Search over strain along [110] under uniaxial stress for a target mean nearest-neighbour distance in IrO2 (rutile)

Using the unnamed code with r2SCAN, we locate the strain along [110] under uniaxial stress at which IrO2 (rutile) reaches a mean nearest-neighbour distance of 1.947 Å to within 0.001 Å. The available settings are limited to -3, -2, -1 and 0 %.

At 0 %, the first calculation yields 1.959 Å.
We know that stretching a crystal usually moves its atoms apart. As the present value is too high, the search continues with -1 % and obtains 1.952 Å.
A linear estimate from the last two runs places the target near -1.7 %. We run the closest available setting, -2 %, and obtain 1.946 Å.
This lies within the tolerance of the target, and the search ends here.